## Cd8TeSe3S4 (Pm): share of Cd replaced by Zn required for a given lattice parameter a

The aim was to find the share of Cd replaced by Zn at which the lattice parameter a of Cd8TeSe3S4 (Pm) reached 6.88 Å, within 0.03 Å. This was determined by calculations with PET-OMAD-S in UPET. Only the settings 0, 12.5, 50, 87.5 and 100 % were open to calculation.

A first calculation at 50 % yielded 7.11 Å. The result was too high, and by itself it could not show the direction to take. A run at 12.5 % followed and gave 7.30 Å. From the last two runs, a linear estimate placed the target at roughly 95 %. The nearest setting available was 100 %, which gave 6.80 Å. The straight line through the two most recent results crossed the target near 86 %. At 87.5 %, the nearest available setting, the result was 6.87 Å. The target of 6.88 Å was thereby met within the tolerance, and the search ended after four runs.